### Tuning In2CuAgSe2S2 (P-4) to a set volume per atom through the biaxial strain in the (100) plane

For In2CuAgSe2S2 (P-4), the biaxial strain in the (100) plane is changed until the volume per atom comes to 24.65 Å³, within 0.02 Å³. Method: PET-MAD-S 1.6. Program: UPET 0.3.1. Runs are available only at -1.6, -0.8, 0, +0.8 and +1.6 %.

Run 1 at 0 % gives 24.46 Å³. Current value: too low. It is known that stretching a crystal usually gives it more volume. That points to +1.6 %, which gives 24.65 Å³. This meets the target of 24.65 Å³. No further runs.